Using LDA in ABINIT 10.8.3, we go through 8 crystals that contain tantalum one by one, looking for a density of 9.3 g/cm³ within 0.4 g/cm³. The table below lists the mean atomic mass of each candidate, which is already known.

| candidate | structure | mean atomic mass (u) |
|---|---|---|
| TaAl3 | I4/mmm | 65.47 |
| TaN | CsCl type | 97.48 |
| TiTa | Cmmm | 114.41 |
| Ta2N | CdI2 type | 125.30 |
| TaSeS | P3m1 | 97.33 |
| KTaO3 | cubic perovskite | 53.61 |
| Ta2C | CdI2 type | 124.64 |
| TaRu | P4/mmm | 141.01 |

For crystals that contain tantalum, earlier calculations suggest that the mean atomic mass and the density tend to rise together: a higher mean atomic mass mostly means a higher density. That guides which candidate to try.

1. We start with TaAl3, which gives a density of 7.2 g/cm³.
2. That is too low, so a crystal with a higher mean atomic mass is next: TaN, whose mean atomic mass is 97.48 u. It gives 16.5 g/cm³.
3. The result is too high, so the next mean atomic mass should be lower. TaSeS has 97.33 u. It gives 8.4 g/cm³.

No candidate left to try has a mean atomic mass between 97.33 u and 97.48 u, which is where the results so far and the search rule place the wanted crystal. The search therefore ends without finding it. For reference, the closest value was 8.4 g/cm³, for TaSeS.